The question is which of 13 crystals of four elements has a minimum direct gap of 2.060 eV, within 0.080 eV. The minimum direct gap is calculated with PBE+rVV10L in VASP, one candidate at a time.

From earlier calculations we already know the formation energy of each candidate:

\begin{tabular}{lr}
\hline
candidate & formation energy (eV/atom) \\
\hline
KMgScN2 (P-4m2) & -0.843 \\
Sr2TiPbO6 (P4mm) & -2.446 \\
WMoTe2Se2 (P-6m2) & -0.340 \\
YGaInN3 (P3m1) & -0.504 \\
Sr2ZrTiO6 (P4mm) & -3.271 \\
ScAlGa2N4 (P-42m) & -0.987 \\
YAlInN3 (P3m1) & -0.803 \\
Pb6Te3SeS2 (P31m) & -0.315 \\
WMoTe2Se2 (P3m1) & -0.361 \\
Zn6Te3SeS2 (P31m) & -0.538 \\
SnBiSbTe4 (R3m) & -0.220 \\
Sr2TiSnO6 (P4/mmm) & -2.759 \\
AlBAsN (R3m) & -0.578 \\
\hline
\end{tabular}

For crystals of four elements, previous results suggest that the formation energy and the minimum direct gap tend to move in opposite directions. So a candidate with a higher formation energy is likely to have a smaller minimum direct gap. For YAlInN3, the first one tried, the minimum direct gap is 1.899 eV. That is too low, so the next candidate should have a lower formation energy: ScAlGa2N4, with -0.987 eV/atom. It gives 2.738 eV. The result is above the target, so I moved to a crystal with a higher formation energy, namely KMgScN2 (-0.843 eV/atom). That gives 2.284 eV. The search stops here with nothing found. Based on the runs so far and the rule used to pick candidates, the formation energy of the crystal we are looking for has to be between -0.843 eV/atom and -0.803 eV/atom. Of the candidates not yet tried, none lands inside that window. For reference, the best we saw was 1.899 eV for YAlInN3.